## Finding the biaxial strain in the (0001) plane that gives CdZnS2 (P3m1) the wanted band gap

The goal is a band gap of 2.882 eV for CdZnS2 (P3m1), within 0.009 eV. We vary the biaxial strain in the (0001) plane and calculate each setting with mBJ in VASP 6.6.1. The crystal structures used here are relaxed beforehand with PBE. The workflow accepts only -2.4, -1.2, 0, +1.2 and +2.4 % as settings, so the answer has to come from this list.

We start at 0 % and get 2.906 eV. Since the value is too high and one point gives no direction, we add a run at +1.2 %, which yields 2.936 eV. The linear estimate from the last two runs points to about -1.0 %, so we run the nearest setting, -1.2 %, and get 2.860 eV. Our runs at -1.2 % and 0 % enclose 2.882 eV, but both miss it by more than the tolerance, and no setting lies between them. We therefore report -1.2 % as the closest, with 2.860 eV. A linear estimate places 2.882 eV at about -0.6 %.